This search runs through 14 crystals of four elements, one calculation at a time, until one has a density of 8.312 g/cm³, within 0.400 g/cm³. All calculations use PET-MAD-S 1.6 in UPET. We already know the mean atomic mass of all candidates. The table lists it.

| candidate | mean atomic mass (u) |
|---|---|
| ZnAlCuSb2 (Pmmm) | 79.89 |
| AlGa4In3As8 (P3m1) | 78.11 |
| TiW2SnS8 (C2/m) | 65.89 |
| ZrHfTi3N5 (Imm2) | 48.34 |
| Al12SbAs9P2 (Pm) | 49.24 |
| AlGa2In3Sb6 (P3m1) | 103.45 |
| HfTaCN (P3m1) | 96.36 |
| TaWMoSi6 (Fmm2) | 69.92 |
| MgAlGaO4 (R3m) | 26.43 |
| Ta2W2MoN5 (P3m1) | 89.56 |
| GaIn2SbAs2 (Imm2) | 95.16 |
| ZnAl2SnN4 (Pm) | 36.76 |
| TiTa2CN2 (P-6m2) | 74.97 |
| Li2VSbO6 (R-3) | 28.26 |

Among crystals of four elements, a higher mean atomic mass has mostly gone together with a higher density in earlier results, and the search makes use of this.

The first candidate is ZnAl2SnN4, whose density comes out at 5.127 g/cm³. The result is below the target. Turning to a crystal with a higher mean atomic mass, we pick TiW2SnS8 (65.89 u) and get 5.327 g/cm³. To bring the value up toward the target, we take Ta2W2MoN5, with a higher mean atomic mass of 89.56 u. Its result is 14.317 g/cm³. Following a straight line through the latest pair of results gives a mean atomic mass of about 73.75 u. At 74.97 u, TiTa2CN2 is the closest candidate left, and it gives 11.742 g/cm³. Too high, so we move to a lower mean atomic mass. The choice is TaWMoSi6, whose mean atomic mass is 69.92 u, and its result is 8.523 g/cm³. With this, the target of 8.312 g/cm³ is met within the tolerance, and the search among the crystals is over.